This section locates, by PBEsol calculations in VASP, the biaxial strain in the (100) plane for which the volume per atom of NbVMo2O8 (P2/m) equals 10.80 Å³ within 0.01 Å³. Calculations are available only at -0.5, 0, +0.5 and +1 %.

The first run, at 0 %, gives 10.72 Å³. The value so far is too low. Since stretching a crystal usually gives it more volume, the next run used +0.5 %, which gave 10.76 Å³.

From the last two runs, a linear estimate puts the target at about +1.00 %. The closest available setting is +1 %, which gives 10.80 Å³. This result lies within the tolerance, which ends the search after three runs.